The biaxial strain in the (0001) plane required for the minimum direct gap of WS2 (P6_3/mmc) to reach 1.44 eV, within a tolerance of 0.03 eV, is located by a series of LDA runs in FLEUR. The crystal structures were not relaxed in these calculations but taken from a prior relaxation with PBE+D3(BJ). Only the settings 0, +1.5, +3 and +4.5 % were accessible to the calculations.

An initial run at 0 % yields 1.81 eV.
The value from the first run at an extreme setting was found to be too high, which left settings on one side only. +1.5 % was taken next and gave 1.62 eV.
The target is estimated at roughly +2.9 % by a straight line through the last two points. The calculation is performed at the nearest available setting, +3 %, giving 1.45 eV.
The tolerance is therefore satisfied, and the search was completed after three runs.